To locate the strain along [0001] under uniaxial stress that brings the volume per atom of CaMo6S8 (R-3) to 17.73 Å³ (tolerance 0.01 Å³), we carried out a series of PBEsol calculations with GPAW. Calculations are available only at the following settings: -1.6, -0.8, 0, +0.8 and +1.6 %.

The search started at 0 % with a result of 17.80 Å³.
Because stretching a crystal usually gives it more volume, a value that is too high indicates on which side the target lies. The next run was therefore made at −0.8 % and yielded 17.77 Å³.
The straight line through the last two points meets the target at roughly −1.87 %. We therefore ran −1.6 %, the nearest available setting, and obtained 17.73 Å³.
This lies within the tolerance of the target value, and the search therefore stops here.